At which pressure does MgTe (wurtzite) attain a minimum direct gap of 3.42 eV, within a tolerance of 0.02 eV? Calculations with HSE06@PBE in GPAW 26.7.0 are used to answer this. Prior to these calculations, all structures were relaxed with PBEsol. The set of admissible settings is restricted to 0, 1, 2, 3 and 4 GPa.

The first run, at 3 GPa, gives 3.65 eV. The target has been exceeded. A second point is needed to determine the direction, so a run at 4 GPa follows, giving 3.75 eV. The straight line through the two latest results crosses the target at about 0.7 GPa. Accordingly, the next run is made at 1 GPa, the closest available setting. It gives 3.42 eV. This result is within the tolerance, and the search ends after three runs.